At what pressure does the density of ZnSnO3 (R32) reach 7.3 g/cm³, to within 0.1 g/cm³? Calculations with PBEsol in VASP 6.6.1 answer the question. Only certain settings are open to the calculations here, namely 0, 5, 10 and 15 GPa.

The first run, at 0 GPa, gives 6.7 g/cm³. So far the value is too low. Since pressure raises the density, the next setting to try is 5 GPa, which gives 6.9 g/cm³.

Drawing a straight line through the two most recent results puts the target near 15.0 GPa. We run at 15 GPa, the closest setting on offer, and get 7.3 g/cm³. This falls within the tolerance of the target, and the search ends after three runs.